Finding a crystal with a chosen minimum direct gap among crystals that contain aluminium

The search covers 13 crystals that contain aluminium. Its aim is a minimum direct gap of 3.19 eV, within 0.20 eV. Each step is one calculation with WC in SIESTA. The table gives the known mean atomic mass for every candidate.

\begin{tabular}{lr}
\hline
candidate & mean atomic mass (u) \\
\hline
LiAlO2 (P4\_12\_12) & 16.5 \\
Al2Ga3InAs6 (P3m1) & 69.0 \\
AlGa5N6 (P3m1) & 38.3 \\
AlInAs2 (R3m) & 72.9 \\
AlGa7As5P3 (Cm) & 61.4 \\
Al2GaInSbAsP2 (Pm) & 62.1 \\
Al3GaSb4 (P-43m) & 79.7 \\
ScAlO3 (R-3) & 24.0 \\
AlP (zinc blende) & 29.0 \\
AlCuS2 (Pmn2\_1) & 38.7 \\
LaAl2BiO6 (R32) & 49.8 \\
AlGa2Sb3 (I-4m2) & 88.6 \\
Al4C3 (R-3m) & 20.6 \\
\hline
\end{tabular}

For crystals that contain aluminium, the mean atomic mass and the minimum direct gap tend to move in opposite directions. A higher mean atomic mass usually means a smaller minimum direct gap. The search uses this pattern.

For AlCuS2, the first candidate, the minimum direct gap is 0.45 eV. The value is too low. The search moves to a lower mean atomic mass. For LiAlO2, with 16.5 u, the result is 4.51 eV. The linear estimate from the last two results is a mean atomic mass of roughly 23.7 u. ScAlO3, with 24.0 u, is the closest of those left, and its result is 4.58 eV. The step to ScAlO3 went the wrong way. The rule of thumb does not always hold. The mean atomic mass is one factor among others. Being too high, the result points towards a higher mean atomic mass, so AlGa5N6 is tried next. Its mean atomic mass is 38.3 u, and it yields 2.12 eV. The last two results, joined by a straight line, suggest a mean atomic mass of about 32.1 u. Among those left, AlP (29.0 u) is closest, and it gives 3.30 eV. With this result the search is complete after five runs. This crystal is the answer.